The question is simple to state: what biaxial strain in the (001) plane gives K2SnCl6 (Fm-3m) a strain normal to the plane of 1.6 %, to within 0.2 %? Calculations with r2SCAN in GPAW 26.7.0 provide the answer. I can only run the calculation at the following settings: -2, -1, +1 and +2 %.

A run at -2 % comes first, and it yields 2.0 %.

My result is too high at this point. Since a crystal that is stretched in a plane usually gets thinner across it, the next setting should be -1 %. It gives 1.0 %.

No setting meets the tolerance. The target of 1.6 % lies between the results for -2 % and -1 %, which are neighbours, but neither is close enough. The closest is -2 %, with 2.0 %. A straight line between the two results reaches the target at about -1.6 %.